We have 11 crystals of space group P6_3/mmc that contain arsenic. We look for one with a mean nearest-neighbour distance of 2.582 Å, within 0.010 Å. Each candidate is calculated separately with PET-MAD-S 1.6, using UPET. Each candidate comes with a known mean atomic mass, shown in the table.

```
candidate  mean atomic mass (u)
BeInAs                     66.3
TiAs                       61.4
NaAgAs                     68.6
SrCuAs                     75.4
K2HgAs                     88.4
Hf2AsP                    115.7
Mg2AsTe2                   75.7
CaCuAs                     59.5
NaAuAs                     98.3
SrAgAs                     90.1
SrAuAs                    119.8
```

Among crystals of space group P6_3/mmc that contain arsenic, a higher mean atomic mass mostly goes with a larger mean nearest-neighbour distance. This is known from earlier results, and it guides our choice.

1. For SrCuAs, the first candidate, we get 2.720 Å.
2. We are too high. A crystal with a lower mean atomic mass should help. TiAs has 61.4 u and gives 2.560 Å.
3. Fit a straight line to the last two results. The target then lies at a mean atomic mass of roughly 63.3 u. So we take BeInAs, whose mean atomic mass is 66.3 u. It gives 2.580 Å.

So this is the crystal we wanted. The search took three runs.